For Ni2SiGe (Pmn2_1), the biaxial strain in the (001) plane giving a mean nearest-neighbour distance of 2.3068 Å within 0.0010 Å is searched for, using PBEsol as implemented in VASP. The settings considered here are restricted to 0, +1, +2 and +3 %.

The search is begun at +1 %, where 2.3025 Å is found. It is known that stretching a crystal usually moves its atoms apart. With the current value too low, the calculation was therefore repeated at +3 %, which yielded 2.3163 Å.

From a straight line through the two most recent results, the target is expected at about +1.6 %. The run is made at +2 %, the nearest available setting, and gives 2.3097 Å. Between the neighbouring settings +1 % and +2 %, the computed values pass the target of 2.3068 Å, but neither is within the tolerance. The smallest deviation is found for +2 %, at 2.3097 Å. Interpolating linearly between the two gives an estimate of about +1.6 % for the target.